Target band gap among crystals that contain calcium

The question is which of 14 crystals that contain calcium reaches a band gap of 0.862 eV, within 0.100 eV. I compute the candidates one by one with revTPSS in VASP 6.6.1. Earlier calculations provide the mean nearest-neighbour distance for each candidate, as follows.

\begin{tabular}{lrr}
\hline
candidate & structure & mean nearest-neighbour distance (Å) \\
\hline
CaSi2 & P4\_132 & 2.6028 \\
CaMoPb2O6 & Fm-3m & 2.1562 \\
Ca2GeO4 & I4/mmm & 1.9968 \\
CaO & rock salt & 2.4137 \\
Ca3Ga & Fm-3m & 3.3918 \\
CaPt2 & cubic Laves & 2.8494 \\
Ca2TaAlO6 & P4/mmm & 2.0454 \\
CaH2 & fluorite & 2.3468 \\
Ca3Al & Fm-3m & 3.4240 \\
BaCaRu2O6 & Amm2 & 2.1088 \\
CaSb2O6 & P-31m & 2.0543 \\
CaPd2 & cubic Laves & 2.8556 \\
Ca3AuN & Pm-3m & 2.6115 \\
CaTiO3 & cubic perovskite & 2.0996 \\
\hline
\end{tabular}

For crystals that contain calcium, a larger mean nearest-neighbour distance has mostly gone with a smaller band gap in earlier results, and this guided my choice.

1. My first calculation is for Ca3Al and gives 0.000 eV.
2. Too low, so next comes CaPd2 with a smaller mean nearest-neighbour distance of 2.8556 Å, giving 0.000 eV.
3. That is too low, so I take a crystal with a smaller mean nearest-neighbour distance next: CaSi2, with 2.6028 Å. It gives 0.000 eV.
4. Since the value is below the target, I choose CaH2, whose mean nearest-neighbour distance is smaller at 2.3468 Å. Its result is 0.636 eV.
5. Drawing a straight line through the last two results, I expect the target at a mean nearest-neighbour distance of about 2.2558 Å. CaMoPb2O6, with 2.1562 Å, is nearest and gives 1.744 eV.

The search ends here with no match. Judging by what I have computed and by the rule I followed, the mean nearest-neighbour distance should lie between 2.1562 Å and 2.3468 Å. Among the candidates I have not yet tried, none lies there. Of all the crystals I did compute, CaH2 came closest, with 0.636 eV.